The share of Hf replaced by Zr at which Hf3TiO8 (Immm) reaches a target volume per atom

The volume per atom of Hf3TiO8 (Immm) is to be brought to 12.122 Å³, within 0.010 Å³, by adjusting the share of Hf replaced by Zr. Each setting is calculated with PBEsol using VASP 6.6.1. Calculations are available only at the following settings: 0, 33.3, 66.7 and 100 %.

Starting at 33.3 %, the result is 11.937 Å³. Too low so far. To find out which way to move, a second run is made at 100 %, and it yields 12.129 Å³. The result agrees with the target of 12.122 Å³ within the tolerance, so the search stops here.